### Search for the pressure at which BN (P6_3/mmc) reaches a target density

For BN (P6_3/mmc), the pressure is varied until the density comes within 0.01 g/cm³ of 2.43 g/cm³, with each setting calculated in ABINIT at the LDA level. Only the settings 0, 0.5, 1 and 2 GPa are available for runs.

A first calculation at 0 GPa yields 2.35 g/cm³.

Because pressure raises the density and the current value is too low, 1 GPa is chosen for the next run. It yields 2.43 g/cm³.

The target is thereby met within the tolerance, so no further runs are made.